## Which of the crystals that contain cadmium has the wanted elastic constant C44

Among 9 crystals that contain cadmium, a crystal with an elastic constant C44 of 15 GPa, within 1 GPa, is sought. Each elastic constant C44 comes from a MACE-MPA-0 calculation in MACE 0.3.16, done one candidate after another.

From earlier calculations, the formation energy is known for every candidate:

```
candidate           formation energy (eV/atom)
Mg4CdTeS4 (R3m)                          -1.12
InCd2AsO2 (I4/mmm)                       -0.66
Mg10CdPb (P-62m)                         -0.03
ZnCd4O5 (I4/m)                           -1.19
Li6In5Cd (P3m1)                          -0.28
Mg2Cd2SeS3 (P3m1)                        -0.99
Mg3Zn3Cd2O8 (P3m1)                       -1.88
GaIn3Cd2O8 (R-3m)                        -1.64
Cd4Te2SeS (P3m1)                         -0.53
```

In earlier results for crystals that contain cadmium, crystals with a higher formation energy mostly show a lower elastic constant C44, and the candidates are chosen accordingly.

First, InCd2AsO2 is calculated, giving 3 GPa. Too low. Next comes ZnCd4O5, whose formation energy is lower at -1.19 eV/atom, and it gives 48 GPa. The last two results, joined by a straight line, suggest a formation energy near -0.80 eV/atom. Next is Mg2Cd2SeS3 (-0.99 eV/atom), the closest remaining, with 14 GPa. Here the result falls within the tolerance, identifying this crystal as the one looked for.